At which biaxial strain in the (0001) plane does the density of SiGe6Sn5 (P31m) come to 5.184 g/cm³, within 0.010 g/cm³? I answered this with r2SCAN calculations in the unnamed plane-wave code. Runs can be done at -1, 0, +1 and +2 % and at no other setting.

The first run, at 0 %, gave 5.357 g/cm³.

The current value is too high. Stretching a crystal usually lowers its density, so I chose +2 % as the next setting. It gave 5.184 g/cm³. Since this lies within the tolerance, no further runs were needed. The search took two runs in total.